# YCd2 (P6/mmm): steering its volume per atom with the biaxial strain in the (11-20) plane

At which biaxial strain in the (11-20) plane does the volume per atom of YCd2 (P6/mmm) reach 25.1 Å³, to within 0.1 Å³? Calculations with PET-MAD-S 1.6 in UPET answer the question. The available runs cover 0, +1.5, +3 and +4.5 % and nothing in between.

A first run at 0 % returns 24.2 Å³. The value so far is too low. Since stretching a crystal usually gives it more volume, the next setting to try is +1.5 %, which gives 24.7 Å³.

A linear estimate from the last two results points to about +2.7 %. We run the nearest available setting, +3 %, and get 25.1 Å³. This lies close enough to the target to end the search.